## Finding the biaxial strain in the (0001) plane that gives MnRuO3 (R3c) the wanted maximum atomic spin moment

I want to find the biaxial strain in the (0001) plane at which MnRuO3 (R3c) has a maximum atomic spin moment of 3.27 μB, to within 0.01 μB. The runs use PBE in VASP. Runs are possible only at the following settings: -2, -1, 0 and +1 %.

The first run, at 0 %, gives 3.40 μB. The value is too high, but one point does not show the direction. I try +1 % next, which gives 3.45 μB. A linear estimate from the last two points puts the target near -2.6 %. I run at -2 %, the closest setting, and get 3.27 μB. This lies within the tolerance of the target, so the search ends here.